Matching a target effective electron mass across crystals that contain zinc

We search 15 crystals that contain zinc for an effective electron mass of 0.12 mₑ within 0.01 mₑ, calculating each candidate separately with PBEsol in Quantum ESPRESSO. Each candidate already has a minimum direct gap from earlier calculations. The table collects these values.

| candidate | minimum direct gap (eV) |
|---|---|
| ZnCdGePbO6 (R3) | 0.7 |
| BaSrZnP2 (Cmc2_1) | 0.7 |
| ZnCd2S3 (P3m1) | 1.1 |
| ZnCd3S4 (P-4m2) | 1.1 |
| TiZn2SnO6 (R3) | 2.7 |
| MgZn2CdSe4 (P3m1) | 0.9 |
| ZnBeTeSe (P3m1) | 1.3 |
| Zn4Te2SeS (Pm) | 0.3 |
| ZnGeO3 (R3c) | 1.7 |
| Zn5SeS4 (R3m) | 1.5 |
| ZnAlInTe2S2 (C2) | 0.9 |
| ZnS (wurtzite) | 2.2 |
| MgZn2CdSi2O8 (C2) | 2.6 |
| Rb2MgZnF6 (P4/mmm) | 5.9 |
| SrZnNF (P4/nmm) | 1.4 |

Earlier results for crystals that contain zinc show that those with a larger minimum direct gap mostly have a larger effective electron mass. This guides the choice among the candidates. MgZn2CdSe4 comes first and gives an effective electron mass of 0.10 mₑ. Since the value is too low, we move to a larger minimum direct gap and calculate ZnCd3S4 (1.1 eV), which yields 0.12 mₑ. This crystal meets the target, and the search ends.